Ba2SnO4 (I4/mmm) and biaxial strain in the (110) plane: a step-by-step search for a wanted volume per atom

This search asks which biaxial strain in the (110) plane gives Ba2SnO4 (I4/mmm) a volume per atom of 17.0 Å³, with a tolerance of 0.1 Å³. The answer comes from a series of calculations with MACE-MPA-0 in MACE. Only -3, -1.5, 0, +1.5 and +3 % are available as settings for the runs, and any answer must be chosen from among them.

A first run at -1.5 % gives us 16.7 Å³. Since the result so far is too low and since stretching a crystal usually gives it more volume, the sensible next step is +1.5 %. Running it gives 17.4 Å³. From a linear estimate based on the latest two runs, the target should be reached at about -0.2 %. We choose 0 % as the nearest setting and obtain 17.0 Å³. The result lies within the tolerance, which means the search is finished. Reaching 17.0 Å³ took three runs.